### Finding the share of F replaced by Cl that gives CsF (rock salt) the wanted mean nearest-neighbour distance

I want to know at what share of F replaced by Cl the mean nearest-neighbour distance of CsF (rock salt) comes to 3.15 Å, within 0.02 Å, and I determine this from PET-OMAD-S calculations run in UPET 0.3.1. My runs are limited to 0, 25, 50, 75 and 100 %.

Starting point: 0 %, with a result of 2.97 Å.

I began at one end of the available settings. The value was too low, so the only settings left to try were on one side, and I continued with 50 %. It gave 3.27 Å.

The straight line through the last two results meets the target at about 30 %. At 25 %, the closest setting, the result is 3.15 Å.

This value is acceptable, and I stopped the search.